Among 11 crystals of space group I4/mmm, we search for one whose maximum zone-centre phonon frequency without LO shift is 175.81 cm⁻¹ within 20.00 cm⁻¹. The candidates are calculated one by one with PBE, using VASP.

From earlier calculations, the bulk modulus of each candidate is already known. The values are listed below.

| candidate | bulk modulus (GPa) |
|---|---|
| Sc3In2N5 | 181.24 |
| Zr3CN2 | 240.12 |
| Ni2RuSi6 | 153.49 |
| NaAgS | 22.24 |
| MoSi2 | 205.31 |
| HfTa2C3 | 296.42 |
| PtBi2 | 51.10 |
| Ni2Pd | 181.25 |
| Fe2Ni | 161.42 |
| Ba2SnO4 | 95.40 |
| K5Ca2Bi3 | 15.60 |

To choose among the candidates, we relied on a trend seen in earlier results for crystals of space group I4/mmm: a higher bulk modulus mostly comes with a higher maximum zone-centre phonon frequency without LO shift.

We start with MoSi2, which gives 421.86 cm⁻¹. To bring the value down, we take Ba2SnO4, which has a lower bulk modulus (95.40 GPa). This gives 554.01 cm⁻¹. The result for Ba2SnO4 moved away from the target, against the rule of thumb, so the bulk modulus is not all that counts. We continue the search. Since the value is too high, the next choice is K5Ca2Bi3, with a lower bulk modulus of 15.60 GPa. Its result is 163.60 cm⁻¹. The result for K5Ca2Bi3 is 163.60 cm⁻¹, close enough to 175.81 cm⁻¹. That ends the search after three runs.